The search covers 14 crystals that contain oxygen. The goal is a band gap within 0.10 eV of 2.82 eV, computed with HSE06 in VASP for one candidate after another. All structures were taken from an earlier relaxation with PBE.

Known values of mean atomic mass for all candidates:

| candidate | mean atomic mass (u) |
|---|---|
| SnPbSO2 (P4/mmm) | 77.99 |
| HfTi2GeO8 (Imm2) | 39.57 |
| Ti2SnO6 (C222) | 34.49 |
| LiScAs2O7 (C2) | 28.52 |
| TiGe2O6 (C2) | 32.12 |
| ZrHfSi2O8 (C222) | 37.82 |
| WO3 (P4/ncc) | 57.96 |
| Mg2ZnO3 (P-3m1) | 27.00 |
| KSn2BiO6 (Amm2) | 58.15 |
| LaTa2AlO8 (C2) | 54.65 |
| SiGeO4 (I-4m2) | 27.45 |
| HfTiO4 (P2_1/m) | 48.39 |
| LiNbO3 (R-3) | 29.57 |
| BaSr2Ti3O9 (P-3m1) | 40.01 |

The choice follows a trend from earlier results for crystals that contain oxygen: where the mean atomic mass is higher, the band gap is mostly smaller. We begin with TiGe2O6. Its band gap comes out as 5.79 eV. To bring the value down, the next choice has a higher mean atomic mass: WO3, with 57.96 u, giving 1.86 eV. A straight line through the two latest results reaches the target at a mean atomic mass near 51.65 u. LaTa2AlO8 has the closest mean atomic mass of the remaining crystals, 54.65 u, and yields 4.97 eV. No untried candidate has a mean atomic mass between 54.65 u and 57.96 u, which is where the results and the search rule place the wanted crystal. The search therefore stops here. Of all results, the one for WO3 came closest, with 1.86 eV.